**Biaxial strain in the (001) plane as a control on the strain normal to the plane of ZnNiCu2 (P4/mmm)**

Using PBEsol in VASP 6.6.1, the biaxial strain in the (001) plane is varied until the strain normal to the plane of ZnNiCu2 (P4/mmm) lies within 0.200 % of -0.874 %. Runs are possible at -1.6, -0.8, +0.8 and +1.6 % only, so the answer has to be one of these settings.

Starting at +1.6 %, the calculation gives -1.978 %. It is known that a crystal that is stretched in a plane usually gets thinner across it. With the current value too low, this points to +0.8 %, and the result there is -0.969 %. Here the target of -0.874 % is met within the tolerance, after two runs in total.